# Which strain along [110] under uniaxial stress gives SiC (zinc blende) the wanted band gap

We search for the strain along [110] under uniaxial stress that brings the band gap of SiC (zinc blende) to 1.68 eV, with a tolerance of 0.01 eV. Each run uses r2SCAN in GPAW. Only the settings -2.4, -1.6, -0.8 and 0 % are available for runs.

Starting at −1.6 % gives 1.59 eV. This is too low, and one run does not show which way to go. A second run at 0 % gives 1.75 eV. From the last two runs, a linear estimate gives roughly −0.70 %. The nearest setting is −0.8 %, with a result of 1.67 eV. This meets the target of 1.68 eV within the tolerance, and the search stops.